# The share of Li replaced by Zn that gives Li (hcp) a chosen density

Here, PBEsol calculations in VASP 6.6.1 locate the share of Li replaced by Zn that gives Li (hcp) a density of 2.4 g/cm³ to within 0.6 g/cm³. Runs are possible at 0, 12.5, 50, 75 and 100 % only.

Starting at 75 %, the calculation gives 6.2 g/cm³. That exceeds the target. To learn which way to go, a second run at 50 % follows and returns 4.2 g/cm³. A straight line through the two latest results meets the target near 27 %. The closest available setting is 12.5 %, which gives 1.3 g/cm³. No available setting meets the target of 2.4 g/cm³. It lies between the results for the neighbouring settings 12.5 % and 50 %, neither of which comes close enough. The nearer one, 12.5 %, gives 1.3 g/cm³, and linear interpolation places the target near 27 %.